Using PBE in SIESTA, we vary the strain along [0001] under uniaxial stress for Ge5Sn3 (P3m1) until its volume per atom comes to 29.093 Å³, within 0.030 Å³. Runs are possible only at the following settings: -3.6, -2.4, -1.2 and 0 %.

The first run, at -3.6 %, gives 28.423 Å³. Our value is too low. It is known that stretching a crystal usually gives it more volume. Following that, we try -1.2 % and obtain 28.853 Å³. From the last two runs, a linear estimate places the target at about +0.1 %. At 0 %, the nearest available setting, we obtain 29.084 Å³. This meets the target of 29.093 Å³ within the tolerance, so no further runs are needed. In total the search took three runs.